The goal is to find the biaxial strain in the (010) plane that gives NbV (Cmmm) an in-plane stress of -2.540 GPa, within 0.500 GPa. Calculations with PBEsol in Quantum ESPRESSO are used for this. The calculations can only be done at -2.4, -1.2, +1.2 and +2.4 %.

A first run is made at -2.4 %. It gives -5.904 GPa. So far the result is too low. Since more stretching needs more tensile stress, the next setting should be +1.2 %. The run with +1.2 % gives 2.297 GPa. I drew a straight line through the last two results. It meets the target at about -0.9 %. The nearest setting is -1.2 %, which gives -2.765 GPa. The result matches -2.540 GPa within the tolerance. So the search stops after three runs.